# A crystal with a given volume per atom among crystals that contain tin

Among 16 crystals that contain tin, we look for one with a volume per atom of 11.7 Å³, to within 0.8 Å³. Candidates are calculated one after another with PBEsol in VASP.

The following table gives the known mean atomic mass for every candidate.

```
candidate    structure  mean atomic mass (u)
CsRb3Au7Sn2        R3m                154.27
Na2MgSn       P6_3/mmc                 47.25
Zn2GeSnO6         C2/m                 41.81
Si5Ge3Sn4           Cm                 69.43
SnSbO4           I-4m2                 50.74
Sn4TeSe2S5          Cm                 76.72
SiSn              P2_1                 73.40
K5SnAs3         P2_1/c                 59.89
HoIr2Sn2        I4/mmm                157.36
Hf6SiSnB           P-6                136.50
GeSn4C            Imm2                 93.25
SnGeSiC         Pmn2_1                 57.86
NaLiMoSnO6          R3                 34.06
Si3Sn5              P1                 84.73
SiGeSn2O8         Cmmm                 38.84
SnPbAs2            R3m                118.94
```

Earlier results hold a useful trend for crystals that contain tin. Their volumes per atom mostly rise with their mean atomic masses, so a higher mean atomic mass points to a larger volume per atom, and this guides the choice.

For the first candidate, SiGeSn2O8, the result is 10.4 Å³. Too low, so we move to a higher mean atomic mass. For Na2MgSn, with 47.25 u, the result is 27.2 Å³. From a straight line through the two latest results, the target lies at a mean atomic mass of roughly 39.49 u. We take Zn2GeSnO6, with 41.81 u, and obtain 11.5 Å³. That meets the tolerance. The search ends here after three runs.